**Finding the biaxial strain in the (001) plane at which HfO2 (P4_2/nmc) has the desired volume per atom**

At what biaxial strain in the (001) plane does the volume per atom of HfO2 (P4_2/nmc) reach 11.153 Å³, within 0.030 Å³? This is determined by calculations with PBE in Quantum ESPRESSO 7.5. Runs may be made at -1, 0, +1 and +2 %. No other settings are possible.

The first run, at 0 %, gives 11.336 Å³. The value obtained is too high. Physically, stretching a crystal usually gives it more volume. The search accordingly proceeds to -1 %, with a result of 11.160 Å³. This value meets the tolerance, and no further runs are needed.